We ask which of 12 crystals of four elements has a band gap of 5.89 eV, within 0.20 eV, and calculate the band gap one candidate at a time with PBE0@PBE in GPAW 26.7.0. We take the crystal structures as relaxed with PBE and do not relax them again. Each candidate comes with a known mean atomic mass, listed below.

```
candidate             mean atomic mass (u)
GeSn2Te2Se (P3m1)                   107.37
AlGaWO6 (P-42_1m)                    41.84
ZnIn4CdO8 (F-43m)                    54.65
NaAgGeO3 (Pmm2)                      41.91
ZnCdPb6Se8 (P2/m)                   128.30
ZnCdSeS (I2_12_12_1)                 72.21
AlIn2As2P (Cm)                       72.91
GeSnTeS (R3m)                        87.75
HfSi2SnO8 (P2)                       40.11
Sr2HfSnO6 (Fm-3m)                    56.84
Ba2SrSn3O9 (P-3m1)                   57.49
CaLiInF6 (P-31c)                     30.65
```

The choice follows a trend in earlier results for crystals of four elements: a higher mean atomic mass usually comes with a smaller band gap.

GeSn2Te2Se comes first and gives 1.05 eV.

Since the value lies below the target, we choose a lower mean atomic mass and calculate NaAgGeO3 (41.91 u), which gives 2.55 eV.

The value falls short, so we move to CaLiInF6, with a lower mean atomic mass of 30.65 u. It returns 8.47 eV.

From a linear estimate, the target lies at a mean atomic mass of about 35.56 u. Among the candidates left, HfSi2SnO8 is closest with 40.11 u, giving 5.84 eV.

With this result the search finds its crystal and stops after four runs.